The task is to find which of 13 crystals of two elements has a density of 1.47 g/cm³, within 0.30 g/cm³. The density is calculated for one candidate at a time, with r2SCAN+rVV10 in VASP.

The following list gives the known mean atomic mass for all candidates.

| candidate | mean atomic mass (u) |
|---|---|
| CS2 (rutile) | 25 |
| SiTe2 (Ibam) | 94 |
| Y4Te3 (R-3m) | 105 |
| Ge3Sn (P-3m1) | 84 |
| LaCu (CsCl type) | 101 |
| MnPd3 (Cu3Au type) | 94 |
| ZrRh3 (Cu3Au type) | 100 |
| MnCo3 (Cu3Au type) | 58 |
| GaN (P-6m2) | 42 |
| Al2Cu (I4/mmm) | 39 |
| SnSe (Cmc2_1) | 99 |
| Hf2Pd (I4/mmm) | 154 |
| Nb3Pd (Cmmm) | 96 |

To decide which candidate to try, we rely on earlier results for crystals of two elements, in which those with a higher mean atomic mass mostly also have a higher density.

1. We start with SiTe2 and obtain a density of 4.52 g/cm³.
2. The result is too high, so we pick MnCo3, which has a lower mean atomic mass of 58 u. Its calculation gives 8.30 g/cm³.
3. The result for MnCo3 does not follow the expected trend and lies further from the target. So the mean atomic mass is not all that counts, and the search goes on. Since the result is above the target, we turn to a crystal with a lower mean atomic mass, namely CS2 (25 u). It gives 1.61 g/cm³.

This is the crystal we were looking for, so the search ends here after three runs.